We search 13 sheets that contain selenium for a minimum direct gap of 2.654 eV within 0.060 eV. The minimum direct gap of each candidate is calculated separately with WC in GPAW 26.7.0.

The mean nearest-neighbour distance of each candidate is known from earlier calculations. The values are listed below.

| candidate | mean nearest-neighbour distance (Å) |
|---|---|
| Sn2SeS | 2.619 |
| Cd2SeS | 2.665 |
| PdSe2 | 2.408 |
| WTeSe | 2.595 |
| GeSb2Te3Se | 2.915 |
| Ga2SeS | 2.407 |
| Ga6TeSe3S2 | 2.431 |
| Al2SeS | 2.383 |
| Tl2Se | 2.984 |
| WMoTeSe3 | 2.553 |
| In2SeS | 2.578 |
| In6TeSe3S2 | 2.606 |
| SnSe2 | 2.710 |

Earlier results are available for sheets that contain selenium. They show that the minimum direct gap mostly falls as the mean nearest-neighbour distance rises, so a larger mean nearest-neighbour distance points to a smaller minimum direct gap. This guides the selection.

Starting with Cd2SeS, the result is 1.753 eV.

Too low a result calls for a smaller mean nearest-neighbour distance. The candidate Ga2SeS, at 2.407 Å, gives 2.341 eV.

This result is too low, so the next candidate should have a smaller mean nearest-neighbour distance. It is Al2SeS, with a mean nearest-neighbour distance of 2.383 Å, and gives 2.625 eV.

The result agrees with the target of 2.654 eV within the tolerance. This crystal is the one looked for.